Screening crystals that contain molybdenum for a target minimum direct gap

Candidates come from a set of 12 crystals that contain molybdenum, and rev-vdW-DF2 calculations in VASP 6.6.1 give the minimum direct gap of each in turn until one reaches 1.76 eV, within 0.03 eV. The crystal structures come from a prior relaxation with PBE+D3(BJ). The table below lists the known mean atomic mass for every candidate.

\begin{tabular}{lr}
\hline
candidate & mean atomic mass (u) \\
\hline
WMo2Se3S3 (Cm) & 78.76 \\
MoSeS (R3m) & 68.99 \\
WMoTeSe3 (Pmn2\_1) & 107.38 \\
MoSeS (P6\_3mc) & 68.99 \\
W2Mo2Se3S5 (P3m1) & 79.73 \\
Mo2SeS3 (Cm) & 61.18 \\
WMoSe2S2 (Pm) & 83.64 \\
Mo2SeS3 (C2/m) & 61.18 \\
MoS2 (R3m) & 53.36 \\
Mo2TeSeS2 (P3m1) & 77.10 \\
WMo3S8 (Cm) & 60.68 \\
MoSeS (P-6m2) & 68.99 \\
\hline
\end{tabular}

The choice follows a trend in earlier results for crystals that contain molybdenum: where the mean atomic mass is higher, the minimum direct gap is mostly smaller.

1. For the first candidate, WMo2Se3S3, the calculation yields a minimum direct gap of 1.35 eV.
2. Too low, so we turn to Mo2SeS3 (Cm), whose mean atomic mass of 61.18 u is lower. It gives 1.46 eV.
3. This is too low, so the next candidate has a lower mean atomic mass: MoS2, at 53.36 u. It gives 1.78 eV.

This crystal is the one the search looks for, so the search ends here.